The film height of GeSe (single layer) as a function of biaxial strain in its plane

At which biaxial strain in its plane does the film height of GeSe (single layer) reach 2.501 Å, within 0.006 Å? This is answered here by calculations with PET-OMat-S in UPET. For reference, the available settings are -3, -1.5, 0, +1.5 and +3 %, and no others.

The first run, at -3 %, gives 2.630 Å. A value above the target at the outermost setting leaves settings on one side only. The next, 0 %, yields 2.569 Å.

A linear estimate from the last two runs puts the target near +3.3 %. The closest setting that can be used is +3 %, and it gives 2.502 Å. The result meets the target within the tolerance, which ends the search after three runs.